Among 13 crystals that contain nitrogen, I looked for one with a Debye temperature of 320.8 K, within 20.0 K, calculating one at a time with MACE-MPA-0 in MACE.

From calculations done before, the volume per atom of each candidate is as follows:

\begin{tabular}{lr}
\hline
candidate & volume per atom (Å³) \\
\hline
Zr3Sn3N8 (R3) & 16.0 \\
In5P4N (R3m) & 24.4 \\
Hf2Mo2CN3 (P3m1) & 11.3 \\
Hf2GeN4 (P2\_1/m) & 14.7 \\
YSc2Ga2N5 (R-3m) & 11.3 \\
SiGe3N4O2 (P1) & 13.7 \\
ZrHfTi2N4 (Cccm) & 10.8 \\
HfTi3VN5 (Cm) & 9.9 \\
TaNbN (Cm) & 13.7 \\
VSb3N5 (Cm) & 16.2 \\
Fe8CN (Fm-3m) & 10.7 \\
Ta3Nb3C5N (Pm) & 12.0 \\
ScAl2InN4 (P2/m) & 10.4 \\
\hline
\end{tabular}

Among crystals that contain nitrogen, a larger volume per atom has mostly gone with a lower Debye temperature in earlier results. That steered which candidate I picked next. VSb3N5 came first and gave 220.8 K. That is too low, so the next candidate needed a smaller volume per atom: SiGe3N4O2, with 13.7 Å³. It gave 539.2 K. Going by a straight line through the last two results, a volume per atom of about 15.4 Å³ should hit the target. That made Zr3Sn3N8, with 16.0 Å³, the next choice, and it gave 278.0 K. A linear estimate from the last two results gives a volume per atom of about 15.6 Å³. The nearest candidate still left was Hf2GeN4 (14.7 Å³), which gave 318.7 K. That matches the target of 320.8 K, so the search among the crystals ended here after four runs.